Which of the 10 crystals of three elements reaches a volume per atom of 13.55 Å³, within 0.30 Å³? To answer this, PBE calculations in VASP 6.6.1 are run for one candidate at a time. The table below lists the mean atomic mass, already known, for each candidate.

```
candidate         mean atomic mass (u)
Y2Mn5Co12 (R-3m)                  61.0
W2MoSi6 (C2/m)                    70.2
TaCrP2 (Imm2)                     73.7
NaSrGa6 (P4/mmm)                  66.1
ScIn3O6 (Cm)                      48.5
ZrTi3N4 (Cmmm)                    36.4
AlCu2Ag (F-43m)                   65.5
V3Fe3Sn2 (P-6m2)                  69.7
HfMoO4 (P2_1)                     56.4
Cr2BiP (P-6m2)                    86.0
```

In earlier results for crystals of three elements, the volume per atom is mostly larger where the mean atomic mass is higher. This is used to choose the next candidate. Starting with TaCrP2, the calculation gives 14.36 Å³. Too high. Next comes W2MoSi6, whose mean atomic mass is lower, at 70.2 u, and its result is 13.65 Å³. That value lies close enough to 13.55 Å³, and this crystal ends the search after two runs.